Which of 10 crystals that contain gallium has a Debye temperature of 476.2 K, within 10.0 K? We calculate the Debye temperature with LDA in VASP, one candidate at a time. The mean nearest-neighbour distance of each candidate is known from earlier calculations and is listed in the table below.

| candidate | structure | mean nearest-neighbour distance (Å) |
|---|---|---|
| GaAgTe2 | I-42d | 2.638 |
| GaBiO3 | R3c | 2.002 |
| AlGaIn2Sb3As | Pmm2 | 2.605 |
| GaSb | zinc blende | 2.622 |
| GaAs | zinc blende | 2.430 |
| GaPd | CsCl type | 2.631 |
| GaInN2 | Pmn2_1 | 1.974 |
| AlGaIn2O6 | R3 | 1.960 |
| GaIn2P3 | I-4m2 | 2.441 |
| YScGa2N4 | P2/m | 2.170 |

Among crystals that contain gallium, a larger mean nearest-neighbour distance has mostly gone with a lower Debye temperature in earlier results. This guides which candidate to try next.

AlGaIn2O6 is the first candidate. Its result is 554.4 K. Because the last result is too high, the next choice is GaBiO3, a crystal with a larger mean nearest-neighbour distance (2.002 Å). It gives 364.2 K. From a straight line through the two most recent results, the target corresponds to a mean nearest-neighbour distance of about 1.977 Å. The closest remaining crystal is GaInN2 (1.974 Å), with a result of 480.9 K. With this result inside the tolerance, the search stops here, after three runs.